We want the share of Ni replaced by Rh at which YNi5 (P6/mmm) has a lattice parameter c of 4.26 Å. A deviation of up to 0.02 Å is acceptable. The calculations use rSCAN in VASP. Runs are available only at 0, 60, 80 and 100 %.

At 100 %, the first run yields 4.30 Å.
The search starts at the edge of the range of settings. That first value is already too high. So every remaining candidate lies on one side. Next comes 60 %. The result is 4.19 Å.
The last two runs define a straight line. That line hits the target at roughly 85 %. The run at 80 %, the nearest setting, gives 4.25 Å.
The result is close enough to 4.26 Å. The search is complete after three runs.